We searched for the pressure that brought the Fermi velocity of ZnNiCu2 (P4/mmm) to 6.337 ×10⁵ m/s, within 0.020 ×10⁵ m/s, using PBEsol calculations performed with Quantum ESPRESSO 7.5. All crystal structures had been relaxed with PBE before these calculations. The grid of settings comprised 0, 4, 8 and 12 GPa only.

The search began at 0 GPa, where the value was 6.225 ×10⁵ m/s. The starting run was made at the end of the available range, and its value was too low. Only settings on one side were left, and 8 GPa was tried next. It gave 6.456 ×10⁵ m/s. The straight line through the previous two runs crossed the target at about 3.9 GPa. At 4 GPa, the setting nearest to this, the value was 6.348 ×10⁵ m/s. With 6.348 ×10⁵ m/s at 4 GPa, the target was reached after three runs.